# The electron affinity of films that contain zinc: locating a target value

We have 10 films that contain zinc. We look for one with an electron affinity of 4.43 eV, within 0.04 eV. Each candidate is calculated separately with PBEsol, using VASP 6.6.1.

Each candidate's band gap is known from earlier calculations and is shown in the table.

| candidate | crystal structure | film | band gap (eV) |
|---|---|---|---|
| MgZn3S4(100) | Pmn2_1 | 9.6 Å | 2.73 |
| Zn2SO(010) | Cm | 15.6 Å | 1.73 |
| ZnCd2SeS2(010) | Imm2 | 18.2 Å | 1.28 |
| Ba2ZnO3(001) | C2/c | 12.4 Å | 2.42 |
| MgZn2Te2Se(010) | Imm2 | 8.6 Å | 1.49 |
| Na2ZnSnO4(010) | C2/m | 4.7 Å | 0.19 |
| ZnCd3Se2S2(11-20) | R3m | 8.2 Å | 1.63 |
| LaZnAgAs2(11-20) | P3m1 | 6.4 Å | 0.44 |
| ZnCd2S3(100) | C2 | 18.0 Å | 1.56 |
| MgZn2Te3(11-20) | P3m1 | 8.7 Å | 2.01 |

What do earlier results tell us? For films that contain zinc, the electron affinity is mostly smaller when the band gap is larger. We pick candidates with this in mind. For MgZn2Te3(11-20), the first candidate, we get 3.41 eV. This is too low. So we pick a crystal with a smaller band gap: ZnCd2SeS2(010), with 1.28 eV. It gives 4.44 eV. Done. ZnCd2SeS2(010) gives 4.44 eV, which meets the target of 4.43 eV.